Task: find the pressure at which the volume per atom of TaSbO5 (I4mm) reaches 18.60 Å³, within 0.05 Å³. Calculations with SevenNet-0 in SevenNet answer this. Permitted settings for the runs are 0, 1.5, 3, 4.5 and 6 GPa. Intermediate values are not available.

Starting at 0 GPa gives 18.85 Å³. The current value is too high, and pressure lowers the volume per atom. The search therefore moves to 3 GPa. The result there is 18.34 Å³. A straight line through the last two runs reaches the target near 1.5 GPa. The nearest available setting, 1.5 GPa, gives 18.59 Å³. That meets the target within the tolerance. The search stops here after three runs.